# The density of crystals that contain titanium: looking for a match

Which of 13 crystals that contain titanium has a density of 5.6 g/cm³, within 0.2 g/cm³? We calculate the density with LDA in VASP 6.6.1, one candidate at a time.

We already know the mean atomic mass of all candidates, as the following table shows.

| candidate | structure | mean atomic mass (u) |
|---|---|---|
| ZrTi3O8 | P2/m | 30.2 |
| Zr2Ti2CuAg | P4mm | 74.9 |
| TiTaN2 | P-6m2 | 64.2 |
| TiCu | CsCl type | 55.7 |
| TiSi3C4 | P3m1 | 22.5 |
| TiGe | zinc blende | 60.2 |
| HfTi3Si4 | Pmma | 54.3 |
| Ti4C3N | Pm-3m | 30.2 |
| Ti4TaNbAl9Mo | Pmmm | 50.3 |
| Ti4ZnPt | C2/m | 75.3 |
| TiVSi2 | Pmmm | 38.7 |
| TiNbCN | I-4m2 | 41.7 |
| Ti4CN3 | Pmmm | 30.7 |

Earlier results for crystals that contain titanium show that those with a higher mean atomic mass mostly have a higher density as well. We use this to guide the choice among the candidates.

We begin with Ti4C3N, which gives 5.2 g/cm³.

That is too low, so next we take a crystal with a higher mean atomic mass: Ti4CN3, whose mean atomic mass is 30.7 u. It gives 5.5 g/cm³.

So this crystal is the one we were searching for, and we can stop here.